Target: uniaxial stress of Sr2TiNbO6 (P4/mmm) at 5.973 GPa ± 0.600 GPa. Variable: strain along [001] under uniaxial stress. Method PBEsol, program CP2K. Runs are available only at -2, -1, +1 and +2 %.

At -2 %: -7.118 GPa. Value so far is too low. Since more stretching needs more tensile stress, the next setting is +1 %, which gives 3.082 GPa. From a linear fit to the last two runs, target near +1.9 %. Closest setting +2 % gives 5.842 GPa. The result is close enough to 5.973 GPa. Search ends.